**Searching among crystals of space group C2/m for a target minimum direct gap**

Which of the 13 crystals of space group C2/m reaches a minimum direct gap of 3.14 eV, within 0.10 eV? The candidates are calculated in turn with PBE, using CP2K. The table below lists the mean nearest-neighbour distance of every candidate, taken from earlier calculations.

```
candidate,mean nearest-neighbour distance (Å)
ZrHf3S8,2.5061
Ti3Bi4O12,2.0148
MgH4Cl2O2,1.3854
Y4AlN5,2.3358
ZrHf4O10,2.1818
NaLaSn2O6,2.0832
LaTaSn2O6,2.1004
YGaO3,2.0269
ZnPtSe2,2.4388
Ge4Sn3Te7,3.0543
Ba4NbInO8,2.2577
Ca2As2O7,1.8278
LuGaAg2O4,2.0875
```

The choice is guided by earlier results for crystals of space group C2/m, which show that those with a larger mean nearest-neighbour distance mostly have a smaller minimum direct gap.

For Y4AlN5, taken first, the result is 1.05 eV. This is too low, so a crystal with a smaller mean nearest-neighbour distance is chosen next: Ca2As2O7, with a mean nearest-neighbour distance of 1.8278 Å. It gives 3.14 eV. Since this is within the tolerance, this crystal is the one that was looked for.